The task is to find which of 11 crystals of space group P6_3/mmc has an elastic constant C44 of 47.0 GPa, within 2.0 GPa. We calculate the elastic constant C44 for one candidate at a time with SevenNet-l3i5 in SevenNet. Earlier calculations give the volume per atom for each of the candidates, as listed below.

| candidate | volume per atom (Å³) |
|---|---|
| Fe2Re | 11.761 |
| TiMoN2 | 10.054 |
| ScAlSe3 | 24.307 |
| LiNi2Si | 12.182 |
| TiMnN2 | 8.932 |
| Zn2Ga2O5 | 11.381 |
| NaLiSe2 | 22.838 |
| ScZn2InO5 | 13.009 |
| Ta2Al3Ir | 15.574 |
| Ta2Al3Pt | 15.738 |
| GaRu3 | 14.103 |

Within crystals of space group P6_3/mmc, earlier results link the two properties. Crystals with a larger volume per atom mostly have a lower elastic constant C44, and we pick the next candidate with this in mind.

The first candidate is ScZn2InO5, and its elastic constant C44 comes out as 44.5 GPa. Since the result is too low, the next candidate should have a smaller volume per atom. We take LiNi2Si (12.182 Å³) and get 41.0 GPa. The result for LiNi2Si breaks the rule of thumb, a reminder that the volume per atom is not the only factor. The search continues. Since the result is too low, the next candidate should have a smaller volume per atom. We take Zn2Ga2O5 (11.381 Å³) and get 45.2 GPa. This is the one we were looking for, found after three runs.